Calculations with PET-OMat-S in UPET 0.3.1 are used to search 9 crystals of three elements. The target is a volume per atom of 9.364 Å³, with a tolerance of 0.500 Å³. One candidate is calculated at a time. The mean atomic mass requires no new calculation. The table shows it for every candidate.

```
candidate  structure  mean atomic mass (u)
FeCoN         Pmn2_1                  42.9
CoPtB2        P2_1/m                  68.9
Al7Cu2Ru5     P4/mmm                  58.7
Ni3Sn2Sb2         Cm                  93.9
ZrTiO4          Pnc2                  33.8
LiInTe2        P-4m2                  94.2
Zn2CdNi       P4/mmm                  75.5
NbMnFe4        P-6m2                  61.9
Zn5HgS6           Pm                  60.0
```

Earlier results for crystals of three elements show a pattern. Those with a higher mean atomic mass mostly have a larger volume per atom. This guides the choice of candidates.

A first calculation, for NbMnFe4, gives a volume per atom of 12.399 Å³.

Too high. We move to a lower mean atomic mass and select Al7Cu2Ru5, with 58.7 u. There the value is 13.490 Å³.

Contrary to the guide, Al7Cu2Ru5 took us further from the target. Evidently the mean atomic mass does not decide everything. We go on. With the value above the target, a candidate with a lower mean atomic mass is needed, and FeCoN (42.9 u) gives 9.141 Å³.

The search is complete after three runs. This is the crystal sought.